### Finding a target longitudinal speed of sound among crystals that contain aluminium

Among 11 crystals that contain aluminium, we look for a longitudinal speed of sound of 6.67 km/s, to within 0.10 km/s, running LDA in CP2K for one candidate after another.

The volume per atom of each candidate is known from earlier calculations, as listed below.

```
candidate         structure  volume per atom (Å³)
Al3As2P               I-4m2                 21.52
YAlO3      cubic perovskite                  9.59
GaAlP2                P-4m2                 19.87
Al2Co             CdI2 type                 12.83
AlBAs2                  R3m                 17.68
Al2GaSb3               P3m1                 28.18
AlCo              CsCl type                 10.84
AlGa2As3               P3m1                 22.25
AlInS3             P6_3/mmc                 19.98
AlIn3Sb3P               R3m                 29.89
AlAg                  P-3m1                 15.90
```

The choice is guided by earlier results for crystals that contain aluminium: where the volume per atom is larger, the longitudinal speed of sound is mostly lower. With AlIn3Sb3P as the starting point, the result is 4.07 km/s. That is too low, so a crystal with a smaller volume per atom is next: AlBAs2, whose volume per atom is 17.68 Å³. It gives 6.37 km/s. Drawing a straight line through the last two points suggests a volume per atom of roughly 16.09 Å³, so AlAg (15.90 Å³) is next. It gives 4.52 km/s. The result for AlAg moved away from the target, against the rule of thumb, so volume per atom is not all that counts. The search goes on. With the value too low, AlCo is tried next for its smaller volume per atom of 10.84 Å³. Result: 7.61 km/s. From the last two results, a straight line points to a volume per atom near 12.38 Å³. Running Al2Co, at 12.83 Å³, gives 6.64 km/s. The search ends here, after five runs: this crystal meets the target, 6.67 km/s.